The target is an in-plane stress of 0.730 GPa for SiSn2C (R3m), within 0.100 GPa. The setting to vary is biaxial strain in the (0001) plane. Each run uses PET-OMAD-S in UPET. The settings at which a calculation may be performed are restricted to -1, -0.5, +0.5 and +1 %.

At +1 %, the first run yields 1.377 GPa. So far the result was too high. It is known that more stretching needs more tensile stress. That pointed to -0.5 % as the next setting. The run gave -0.715 GPa.

A linear estimate from the last two runs points to about +0.54 %. The run at +0.5 % is the nearest possible. Its value is 0.706 GPa. This result is within the tolerance. In total the search used three runs.